Here the ionisation energy of SiGe (Pmma) should come out at 4.591 eV, within 0.020 eV. The unknown is the thickness of a hydrogen-capped film with (100) faces. We search for it with PBE runs in Quantum ESPRESSO. The geometries come from an earlier relaxation with PBEsol. Runs are only possible at 3.9, 5.9, 7.9 and 9.8 Å.

At 9.8 Å, the starting point, the value is 4.538 eV. Starting at an extreme setting gave a value that was too low. Only one direction is now open. The next run uses 7.9 Å and returns 4.604 eV. The target is met, so the search finishes.